Finding the biaxial strain in the (001) plane that sets the volume per atom of Al7CuRu8 (I4/mmm)

The target is a volume per atom of 13.535 Å³ for Al7CuRu8 (I4/mmm), with a tolerance of 0.010 Å³. The biaxial strain in the (001) plane is varied, and each setting is calculated with PET-OMat-S in UPET 0.3.1. Only the values 0, +0.5, +1 and +1.5 % can be sampled in the calculations.

The search begins at 0 %, which gives 13.468 Å³. The value is too low at this point. We moved to +1 %, since stretching a crystal usually gives it more volume. The new value is 13.594 Å³. A linear estimate from the last two runs puts the target near +0.53 %. The closest setting is +0.5 %. It gives 13.530 Å³. The value is within the tolerance. No further runs are needed. The search took three runs.